This section asks which of 13 crystals that contain phosphorus reaches a minimum direct gap of 1.792 eV, to within 0.060 eV. Candidates are calculated one by one with PBE0 in PySCF 2.15.1. The geometries used here come from an earlier relaxation with PBEsol. Each candidate's mean atomic mass is already available. The values are given below.

```
candidate     structure  mean atomic mass (u)
LiZnP      half-Heusler                 34.43
InBPN              P3m1                 42.65
AlIn2SbP2          Imm2                 73.39
InP            wurtzite                 72.90
AlGa2SbP2          P3m1                 58.36
In2AsP             P3m1                 83.88
In3As2P            P3m1                 87.55
In3SbP2           I-4m2                 88.03
Ga2AsP            P-4m2                 61.34
AlBSbP             P3m1                 47.63
PdP2               C2/c                 56.12
AlGa2InP4          P3m1                 50.64
ZnSnAsP      I2_12_12_1                 72.50
```

For crystals that contain phosphorus, earlier results link mean atomic mass and minimum direct gap. Those with a higher mean atomic mass mostly have a smaller minimum direct gap. This relation guides the choice.

The first candidate is AlIn2SbP2. Its minimum direct gap comes out as 1.626 eV. Since the result is too low, ZnSnAsP is chosen next for its lower mean atomic mass of 72.50 u. It yields 1.793 eV. With this result, the target of 1.792 eV is met within the tolerance. The crystal sought has thus been found.